The question in this section is which of 12 crystals of space group Pm-3m that contain tellurium has a Young's modulus of 66 GPa, to within 3 GPa. The Young's modulus was calculated one candidate at a time with PBE in VASP.

The formation energy of each candidate is already known from earlier calculations and is listed in the table below.

```
candidate  formation energy (eV/atom)
Y4PTe3                          −1.35
Pb4Te3S                         −0.39
Na3TlTe3                        −0.51
SnPb3Te4                        −0.38
Li3TlTe3                        −0.50
Ge4Te3S                         −0.04
Ba4TeSe3                        −1.99
Sn3PbTe4                        −0.32
Pb4TeS3                         −0.44
BaCd3Te4                        −0.48
Ge4TeS3                         −0.08
K8Te3Se                         −1.04
```

Earlier results for crystals of space group Pm-3m that contain tellurium show that those with a higher formation energy mostly have a higher Young's modulus, and this was used to guide the choice of candidates.

For the first candidate, Ge4Te3S, the Young's modulus is 99 GPa. Since the result is too high, I moved to Na3TlTe3, whose formation energy is lower at −0.51 eV/atom, and this gives 15 GPa. The last two results give a linear estimate of about −0.22 eV/atom for the formation energy. Among those left, Sn3PbTe4 comes nearest at −0.32 eV/atom, and its result is 66 GPa. This is within the tolerance, so this crystal is the one that was being looked for.